Consider Ti3Nb2N5 (R-3m). Calculations with PET-MAD-S 1.6 in UPET are used to find the biaxial strain in the (10-10) plane at which its volume per atom equals 9.91 Å³, to within 0.02 Å³. The setting cannot be varied freely here, because results can be obtained at -3.6, -2.4, -1.2 and 0 % and at no other values.

Our first run is made at 0 %, and it gives 10.03 Å³.

At this stage the value is too high. It is known that stretching a crystal usually gives it more volume, and so the setting -1.2 % should bring the value closer to the target. The run gives 9.91 Å³.

This falls within the tolerance, and with it the search ends after two runs in all.